This part of the work searches over pressure for Hf3Pt (P6_3/mmc) until its mean nearest-neighbour distance matches 2.898 Å to within 0.003 Å, using PBE calculations in CP2K 2026.2. We can carry out the calculations at 0, 2.5, 5 and 10 GPa, and at no other settings.

First up is the run at 0 GPa, which gives 2.911 Å. So far the result is too high. Since pressure usually brings the atoms closer together, we moved to 2.5 GPa next, and that gave 2.896 Å. This is close enough to the target of 2.898 Å, and we stop after two runs.